We search 9 crystals of three elements for a volume per atom of 11.999 Å³, within 0.400 Å³. Each candidate needs its own calculation. These use PET-OMat-S in UPET 0.3.1. The mean atomic mass is already known for each candidate. The table lists it.

| candidate | mean atomic mass (u) |
|---|---|
| ScZr3N (Cmcm) | 67 |
| HfTa2C3 (I4/mmm) | 96 |
| Mg2Re2O7 (Fd-3m) | 48 |
| PdPt2Te3 (Cmc2_1) | 147 |
| LaNiSi (I4_1md) | 75 |
| ZrTiN2 (P3m1) | 42 |
| Sc2AlSb3 (P-6m2) | 80 |
| Ge4SnC (P3m1) | 70 |
| In3NiAg (P3m1) | 102 |

For crystals of three elements, earlier results link two properties. A higher mean atomic mass mostly comes with a larger volume per atom. We pick candidates with this in mind. We start with ZrTiN2. The result is 10.886 Å³. We are below the target. Next is Mg2Re2O7, with a higher mean atomic mass of 48 u. Its result is 11.799 Å³. The value agrees with 11.999 Å³ within the tolerance. So this crystal is the one we wanted.